# Screening crystals of space group R-3 for a given Debye temperature

Which of 13 crystals of space group R-3 has a Debye temperature of 427.09 K, within 20.00 K? The Debye temperature is calculated for one candidate at a time with SevenNet-l3i5 in SevenNet. For each candidate, the volume per atom is already known from previous calculations:

```
candidate   volume per atom (Å³)
La2SnPbO6                  16.60
Ni3PtAs8                   16.77
HfMnO3                     12.47
FeCo12Ir                   11.21
Li2TaNbSe6                 21.94
Lu2CdSiO6                  11.89
Al3GaSe6                   22.18
Ti2SnPbO6                  15.78
Li2NbSbO6                  10.95
Li2NbVO6                   10.32
TaAg2SbO6                  12.32
Lu3GaO6                    12.92
Li8GeO6                     8.38
```

Previous work on crystals of space group R-3 shows that their volumes per atom and Debye temperatures mostly move in opposite directions, which guides the selection. First comes La2SnPbO6, whose Debye temperature is 303.92 K. The last value is too low. A smaller volume per atom points to Lu3GaO6, at 12.92 Å³, which gives 391.71 K. A straight line through the last two results puts the target at a volume per atom of about 11.44 Å³. Of the remaining candidates, FeCo12Ir comes nearest, with 11.21 Å³, and it gives 416.47 K. Its value matches the target of 427.09 K within the tolerance, so this is the crystal the search looked for.